# Matching a target ionisation energy within a set of films with (11-20) faces

Which of 10 films with (11-20) faces has an ionisation energy of 5.4 eV, within 0.1 eV? We calculate the ionisation energy with PBE+D3(BJ) in VASP 6.6.1, one candidate at a time. The structures used here come from an earlier relaxation with PBE. From earlier calculations we already know the band gap of every candidate. Here they are:

```
candidate       crystal structure    film  band gap (eV)
CdZnS2(11-20)                 R3m   4.0 Å            2.4
AlBAs2(11-20)                 R3m   9.3 Å            0.4
RbLaO2(11-20)                R-3m   7.5 Å            2.1
Cs2O(11-20)                  R-3m   4.3 Å            0.7
SnGeSiC(11-20)               P3m1   3.8 Å            0.7
Cd2SeS(11-20)                P3m1   6.4 Å            1.8
AlGaPN(11-20)                 R3m   8.7 Å            0.3
GaInSb2(11-20)                R3m  11.4 Å            0.5
Sr2ClF3(11-20)                R3m   6.3 Å            4.7
RbLuSO(11-20)                 R3m   3.7 Å            2.8
```

For films with (11-20) faces, a larger band gap mostly goes with a higher ionisation energy, according to earlier results. This helps us decide which candidate to try. The first candidate is RbLaO2(11-20), and its ionisation energy comes out as 3.2 eV. The result is below the target. We therefore pick a crystal with a larger band gap, Sr2ClF3(11-20) (4.7 eV), and get 6.1 eV. The value is too high, so we choose RbLuSO(11-20), which has a smaller band gap of 2.8 eV. The calculation gives 4.8 eV. The search ends here without a hit. The rule that guided it, combined with what we computed, points to a band gap somewhere from 2.8 eV to 4.7 eV. There is no untried candidate in that interval, so we stop. For the record, the closest result was the one for RbLuSO(11-20), at 4.8 eV.